This section describes how I searched 8 crystals of space group Cm for a band gap of 1.326 eV (within 0.060 eV), computing the band gap for each candidate in turn with r2SCAN+D3(BJ) in GPAW. I took the geometries from a prior relaxation with r2SCAN.

I used the already known mean atomic masses of the candidates, collected in the following table.

| candidate | mean atomic mass (u) |
|---|---|
| Al2InAsP2 | 50.9 |
| AlGa4As3P2 | 59.3 |
| AlGa4As5 | 68.0 |
| SiC | 20.0 |
| HgZnTe2 | 130.3 |
| Si2GePb5 | 145.6 |
| AlGaIn2N4 | 47.8 |
| Al3AsP2 | 36.3 |

To choose among the candidates, I relied on earlier results for crystals of space group Cm: in these, the band gap is mostly smaller where the mean atomic mass is higher.

The band gap of HgZnTe2, the first candidate, is 0.625 eV.

Since the result falls short of the target, the next candidate has a lower mean atomic mass. I took AlGa4As5 (68.0 u) and obtained 1.310 eV.

That is within the tolerance of the target, and I stopped the search at this crystal.